## Dependence of the mean nearest-neighbour distance of ScAs (rock salt) on the pressure

At what pressure does the mean nearest-neighbour distance of ScAs (rock salt) come to 2.7061 Å, within 0.0040 Å? To find out, calculations were run with PBE in VASP. Calculations are available only at the settings 0, 2, 4 and 8 GPa.

Starting at 0 GPa, the calculation produces 2.7444 Å. It is established that pressure usually brings the atoms closer together. Since the value so far is too high, the search moved to 2 GPa, where the calculation gave 2.7241 Å. A straight line through the last two runs reaches the target at about 3.8 GPa. The nearest available setting is 4 GPa, which gives 2.7055 Å. The result falls within the tolerance, which ends the search after three runs.

The table below lists all runs described above, in the order in which they were carried out.

```json
[
  {"pressure (GPa)": 0, "mean nearest-neighbour distance (Å)": 2.7444},
  {"pressure (GPa)": 2, "mean nearest-neighbour distance (Å)": 2.7241},
  {"pressure (GPa)": 4, "mean nearest-neighbour distance (Å)": 2.7055}
]
```